For LaH2 (fluorite), we look for the thickness of a film with (110) faces that gives a work function of 2.120 eV, to within 0.004 eV. Each run is an LDA calculation in Quantum ESPRESSO 7.5. The atomic positions and cell shapes come from an earlier relaxation with PBEsol. Only the settings 4, 5.9, 7.9 and 9.9 Å are open to calculation, and no values in between can be tried.

Our first calculation is made at 4 Å. It gives 2.408 eV.
Starting at an end of the range gave a value that was too high. That leaves a single direction to search in, and the next choice is 5.9 Å. It yields 2.184 eV.
Since we are closer but not yet there, the next run goes further, to 7.9 Å. It gives 2.130 eV.
Right direction, not far enough. At 9.9 Å, one step further, the result is 2.119 eV.
That is close enough to the target of 2.120 eV, so we stop.